The task is to find the biaxial strain in the (001) plane that brings the band gap of HfO2 (P2_1/c) to 4.206 eV, within 0.010 eV. Each run is a PBE calculation in Quantum ESPRESSO. Only the settings -2, -1, 0, +1 and +2 % are open to us.

The starting point is 0 %. There the value is 4.143 eV.

Too low so far. We cannot yet tell which way to move. The second run, at -1 %, yields 4.201 eV. The target was 4.206 eV. This result lies within the tolerance, so we stop after two runs.